## Finding the biaxial strain in the (0001) plane that gives InGeTe3 (R-3) its target minimum direct gap

We want the biaxial strain in the (0001) plane at which the minimum direct gap of InGeTe3 (R-3) comes to 1.60 eV, give or take 0.03 eV, and we are finding it with PBEsol0 in VASP 6.6.1. All geometries come from an earlier relaxation with HSE06+D3. Runs are only possible at -4.5, -3, -1.5 and 0 %.

We started at 0 % and got 1.93 eV. A value that is too high from the very end of the range narrows things down to one side. Our next run therefore used −3 %, and it returned 1.58 eV.

We are now within the tolerance of the target, so no further runs are needed. In total the search took two runs. By interpolation between the runs, exactly 1.60 eV lies at about −2.83 %.